**Finding a crystal with a target transverse speed of sound among crystals with the wurtzite structure**

Using UPET at the PET-OMAD-S level, I search 10 crystals with the wurtzite structure for a transverse speed of sound of 2.084 km/s, with a tolerance of 0.100 km/s, calculating one candidate at a time. For guidance, the table below gives the known mean atomic mass of each candidate.

```
candidate  mean atomic mass (u)
SiC                       20.05
GaN                       41.87
GeSn                      95.67
AlAs                      50.95
ZnTe                      96.49
SiSn                      73.40
InSb                     118.29
SnC                       65.36
HgTe                     164.09
CdTe                     120.00
```

Earlier results for crystals with the wurtzite structure show that those with a higher mean atomic mass mostly have a lower transverse speed of sound. I use this trend to guide the choice of the next candidate. A first calculation for GaN yields 4.093 km/s. The result exceeds the target. I therefore choose GeSn, whose mean atomic mass is higher at 95.67 u, and obtain 2.088 km/s. I therefore take this crystal as the one I was looking for, since its result meets the target within the tolerance. In total I made two runs.